Which of 8 crystals of space group R3m has a minimum optical phonon frequency of 26 cm⁻¹, within 4 cm⁻¹? We calculate the minimum optical phonon frequency with PBEsol in SIESTA 5.4.2, one candidate at a time.

From earlier calculations, each candidate has a known mean nearest-neighbour distance. The table collects them.

```
candidate  mean nearest-neighbour distance (Å)
PdSnSb2                                   2.67
AlSbP2                                    2.43
LiBS2                                     1.98
LiBTe2                                    2.34
LiBSe2                                    2.11
ScInO3                                    2.08
GaAlSb2                                   2.67
GaBP2                                     2.08
```

We can lean on earlier results for crystals of space group R3m. In those, crystals with a larger mean nearest-neighbour distance mostly had a lower minimum optical phonon frequency. The choice follows this trend.

1. First up is LiBSe2, with a minimum optical phonon frequency of 70 cm⁻¹.
2. The result is too high. We move to a larger mean nearest-neighbour distance and take LiBTe2 (2.34 Å). It gives 25 cm⁻¹.

The search is over after two runs: this crystal is the one we were looking for.